The search covers 12 crystals that contain silicon and seeks a density of 9.98 g/cm³, within 0.30 g/cm³, using PBE in GPAW for one candidate after another. The following table lists the mean atomic mass of each candidate, which is already known.

```
candidate,mean atomic mass (u)
Si3Pb3N8 (P-6),58.42
Si10GeSn8C (P1),65.76
W3Si5Ge (Cm),84.95
SiGeO4 (P2_1/c),27.45
Si2Ge3Sn2C (Fmm2),65.44
TaSi3Ge2C2 (Cm),54.31
Hf2Si (I4/mcm),128.35
TaSiGe (P3_212),93.89
Pt8Si7Ge (Cm),114.37
MgSi2GeP4 (I-4),34.63
WMoSi2Ge2 (P4/mmm),80.20
Si13Ge3 (Pm),36.44
```

In earlier results for crystals that contain silicon, the density is mostly higher when the mean atomic mass is higher. The candidates are chosen with this in mind.

1. The first candidate is Si13Ge3. Its density is 2.87 g/cm³.
2. That is too low, so the next candidate has a higher mean atomic mass: Pt8Si7Ge, with a mean atomic mass of 114.37 u. It gives 12.17 g/cm³.
3. By a linear estimate, the target corresponds to a mean atomic mass of about 96.02 u. Of the candidates left, TaSiGe with 93.89 u comes closest and returns 10.03 g/cm³.

This crystal is the one the search looks for, so the search stops here.